## Solution: a crystal among crystals with the cubic Laves structure with a set density

Problem: find a crystal among 12 crystals with the cubic Laves structure with a density of 7.618 g/cm³, within 0.300 g/cm³. Method: calculate the density with r2SCAN in GPAW, candidate by candidate. For all candidates, the mean atomic mass is known in advance:

```
candidate,mean atomic mass (u)
HfCd2,134
NaHg2,141
KSb2,94
CaRh2,82
HfCo2,99
NaAg2,80
KBi2,152
SrRh2,98
MgZn2,52
ScCd2,90
KP2,34
YPt2,160
```

In crystals with the cubic Laves structure, as earlier results show, the density is mostly higher where the mean atomic mass is higher. This points to which candidate to take.

We begin with MgZn2. Its density comes out as 5.342 g/cm³. To bring the value up, we pick a crystal whose mean atomic mass is higher: NaAg2, at 80 u. The result is 6.371 g/cm³. The linear estimate from the last two results is a mean atomic mass of about 114 u. Of the crystals left, HfCo2, at 99 u, is nearest, and it gives 12.455 g/cm³. From a straight line through the two latest results, we expect the target near a mean atomic mass of 84 u. The nearest remaining candidate is CaRh2, with 82 u, which gives 7.643 g/cm³. Its value matches the target of 7.618 g/cm³ within the tolerance, and the search stops after four runs.